### Target electron affinity in films with (010) faces: a candidate search

Which of 10 films with (010) faces has an electron affinity of 3.885 eV, within 0.100 eV? This was determined by calculating the electron affinity of one candidate at a time in GPAW 26.7.0 with PBE. For each candidate, band gap is already known from earlier calculations and is listed here:

| candidate | crystal structure | film | band gap (eV) |
|---|---|---|---|
| Cs3ClO(010) | Pnma | 6.7 Å | 0.9 |
| Ga2InAs3(010) | Imm2 | 12.5 Å | 0.7 |
| Sb2As2Te3S3(010) | C2/m | 4.0 Å | 1.5 |
| BaCa2F6(010) | Immm | 11.7 Å | 5.2 |
| In4SbAsP2(010) | Cm | 8.7 Å | 0.9 |
| YF3(010) | Pnma | 3.5 Å | 6.8 |
| AlGa5As6(010) | Cm | 6.1 Å | 0.4 |
| MgZnO2(010) | Cm | 6.6 Å | 2.1 |
| GaInS3(010) | Cm | 5.8 Å | 1.9 |
| GaIn5As6(010) | Cm | 19.5 Å | 0.3 |

The choice was guided by a trend seen in earlier results for films with (010) faces: a larger band gap mostly comes with a smaller electron affinity. The first candidate is BaCa2F6(010), for which an electron affinity of 1.884 eV is obtained. To bring the result up, Sb2As2Te3S3(010) was tried, having a smaller band gap of 1.5 eV. It gives 3.835 eV. This is therefore the crystal that was being looked for, with the target of 3.885 eV met within tolerance.